This search looks for the pressure that gives LiHgB2C2 (P-3m1) a volume per atom of 9.683 Å³, within 0.040 Å³. All runs use PBE+D4 in VASP. The choice is limited to 0, 2, 4, 6 and 8 GPa. Runs at other settings are not possible.

The first run is at 0 GPa. It gives 10.342 Å³. The value so far is too high. It is known that pressure lowers the volume per atom. So the next setting is 2 GPa. It gives 10.093 Å³. A straight line through the last two runs reaches the target at about 5.3 GPa. The nearest available setting is 6 GPa. It gives 9.693 Å³. This is close enough. The search is complete after three runs.

The runs described so far are collected in the table below, first to last.

| pressure (GPa) | volume per atom (Å³) |
|---|---|
| 0 | 10.342 |
| 2 | 10.093 |
| 6 | 9.693 |